This section determines the biaxial strain in the (0001) plane at which Si3GeSn4 (R3m) has a strain normal to the plane of -0.38 %, to within 0.08 %, using PET-OMat-S calculations in UPET. I could run the calculations only at the following settings: -1, -0.5, +0.5 and +1 %.

The starting point was +1 %, where the value came out as -0.74 %.

It is known that a crystal that is stretched in a plane usually gets thinner across it. Because the current value was too low, this pointed to +0.5 % as the next setting, and the run there gave -0.38 %. With this value inside the tolerance, I ended the search, having made two runs.